NaIO2F2 (Cmcm): the biaxial strain in the (010) plane is sought at which the band gap equals 4.534 eV within 0.010 eV. Runs use SCAN in VASP 6.6.1. Before these calculations, all structures had been relaxed with PBEsol. The available settings are limited to -1.2, 0, +1.2 and +2.4 %.

The search begins at -1.2 %, with a result of 4.470 eV. The first run used the setting at one end of the range, and its value came out too low. That leaves only the settings on one side, so 0 % is tried next. It gives 4.532 eV. The target was 4.534 eV. This result is within tolerance, and the search stops here.